Adjusting the biaxial strain in the (0001) plane to set the band gap of GaAlN2 (P3m1)

For GaAlN2 (P3m1), the aim was to find the biaxial strain in the (0001) plane at which the band gap came to 4.148 eV, to within 0.008 eV. This was done by calculations with GLLB-SC, using GPAW. The atomic positions and cells had been relaxed with r2SCAN before the present calculations were made. Calculations could be performed at -1.6, -0.8, 0, +0.8 and +1.6 %, and at these settings alone.

The first run, at 0 %, gave 4.190 eV.

The value was too high. Since one run alone did not indicate the direction, a second one followed at +1.6 %, giving 4.081 eV.

A straight line through the two most recent runs met the target at roughly +0.62 %. Since +0.8 % was the nearest available setting, it was taken next. It gave 4.143 eV.

This result met the target of 4.148 eV within the tolerance, which ended the search after three runs.